**Pressure and the minimum direct gap of CsAu (CsCl type)**

Calculations with G0W0@PBE in ABINIT 10.8.3 show at which pressure the minimum direct gap of CsAu (CsCl type) comes to 1.1 eV, within 0.1 eV. These calculations start from structures relaxed beforehand with PBEsol. The available settings are 0, 2, 4 and 8 GPa. No others can be used.

First, a run at 0 GPa. It gives 2.5 eV. The search started from an extreme setting. That run gave a value that was too high. All remaining settings therefore lie on one side. The next choice was 4 GPa, which gave 1.6 eV. By a linear estimate from the last two runs, the target lies near 6.2 GPa. The closest setting is 8 GPa. Its result is 1.1 eV. This matches the target within the tolerance, so the search ends after three runs.

Each run is listed in the table below, in sequence.

\begin{tabular}{lr}
\hline
pressure (GPa) & minimum direct gap (eV) \\
\hline
0 & 2.5 \\
4 & 1.6 \\
8 & 1.1 \\
\hline
\end{tabular}